At what share of Si replaced by Ge does the mean nearest-neighbour distance of Si2Sn (Cm) reach 2.529 Å, to within 0.005 Å? We answer this with calculations using PET-MAD-S 1.6 in UPET. It should be borne in mind that the computations are limited to 0, 12.5, 62.5, 75 and 100 %.

A first calculation at 12.5 % yields 2.448 Å.

Too low so far. To learn which way the value moves, we add a run at 0 %, which yields 2.432 Å.

The straight line through the last pair of points crosses the target at about 76 %, so the next run is at 75 %, the nearest setting. It yields 2.496 Å.

We moved in the right direction but fell short, and the next run is therefore at 100 %. It yields 2.531 Å.

This meets the target of 2.529 Å within the tolerance, and the search ends after four runs.

Interpolated between the runs, the setting for exactly 2.529 Å comes out at about 98.6 %.